# Target strain normal to the plane of Pd4Se3S5 (R3) and the corresponding biaxial strain in the (0001) plane

We require the biaxial strain in the (0001) plane that brings the strain normal to the plane of Pd4Se3S5 (R3) to -0.831 % (tolerance 0.200 %). Runs were made with UPET at the PET-OMAD-S level. Calculations can only be run at the following settings: -1.6, -0.8, +0.8 and +1.6 %.

Starting at -1.6 %, the value obtained is 1.804 %. It is known that a crystal that is stretched in a plane usually gets thinner across it. As the present value is too high, the next run uses -0.8 %, which returns 0.882 %.

The last two runs, joined by a straight line, point to about +0.69 %. The run at +0.8 %, the nearest available, gives -0.952 %. The result is within tolerance of the target of -0.831 %, and the search closes here.